The aim of this part of the work was to locate the strain along [0001] under uniaxial stress for which the mean nearest-neighbour distance of GaAlAs2 (R3m) equals 2.4546 Å within a tolerance of 0.0020 Å. The calculations were carried out with PBEsol in VASP. Since runs are possible only at -4.5, -3, -1.5 and 0 %, the answer is restricted to these values.

An initial calculation at −1.5 % yields 2.4391 Å. It is known that stretching a crystal usually moves its atoms apart. As the current result was too low, this pointed to 0 % as the next setting, and the run there gave 2.4552 Å. The result is thus within the tolerance, and the search concluded after two runs in total.